A search was undertaken among 10 crystals of the Cu3Au type for a mean nearest-neighbour distance of 2.67 Å, within 0.03 Å. Candidates are treated individually, with RPBE in GPAW. For all candidates the mean atomic mass is available in advance. The values are as follows.

```
candidate	mean atomic mass (u)
ScPd3	91.05
LaIn3	120.84
VPd3	92.55
LaBi3	191.46
AuPd3	129.06
LaPb3	190.13
LaPd3	114.54
LaSn3	123.76
Fe3Pt	90.65
HfRh3	121.81
```

Earlier results for crystals of the Cu3Au type show that those with a higher mean atomic mass mostly have a larger mean nearest-neighbour distance, and this guides the choice of candidates.

The search started from LaSn3, for which the calculated mean nearest-neighbour distance is 3.43 Å.

Because the result is too high, a candidate with a lower mean atomic mass followed, namely Fe3Pt with 90.65 u. The calculated value is 2.67 Å.

As this agrees with the target of 2.67 Å, the crystal in question is the one sought, found after two runs.